Searching crystals that contain phosphorus for a chosen maximum zone-centre phonon frequency without LO shift

The task is to find which of 14 crystals that contain phosphorus has a maximum zone-centre phonon frequency without LO shift of 513.5 cm⁻¹, within 20.0 cm⁻¹. We shall calculate the maximum zone-centre phonon frequency without LO shift with PBEsol in the unnamed plane-wave code, taking one candidate after another. The table below lists the bulk modulus of each candidate, taken from earlier calculations.

```
candidate,structure,bulk modulus (GPa)
MgSnP,P4/nmm,59
AgSi2P3,Imm2,95
SrZrNi4P4,C2/m,156
In5SbAs2P2,Imm2,56
AlIn2As2P,Cm,65
BPO4,I-4,57
AlGa5As2P4,Cm,80
Zn2SiGeP4,I-4,88
Ga5Sb3P2,R3m,60
GaIn2As2P,I-4m2,63
In6Sb3As2P,Pm,49
Zr2PC,P-3m1,176
GaBP2,Ima2,113
GaIn4P5,R3m,69
```

Among crystals that contain phosphorus, a higher bulk modulus has mostly gone with a higher maximum zone-centre phonon frequency without LO shift in earlier results, and this helps us decide what to try next. The first candidate is In5SbAs2P2. Its maximum zone-centre phonon frequency without LO shift comes out as 299.6 cm⁻¹. Too low. Following the rule of thumb, we move to a higher bulk modulus and try Zn2SiGeP4 (88 GPa), which gives 467.5 cm⁻¹. The last two results define a straight line that reaches the target at a bulk modulus of about 97 GPa. AgSi2P3, with 95 GPa, is the closest of the remaining crystals, and it gives 516.7 cm⁻¹. The answer is AgSi2P3, with 516.7 cm⁻¹. It took three runs to get there.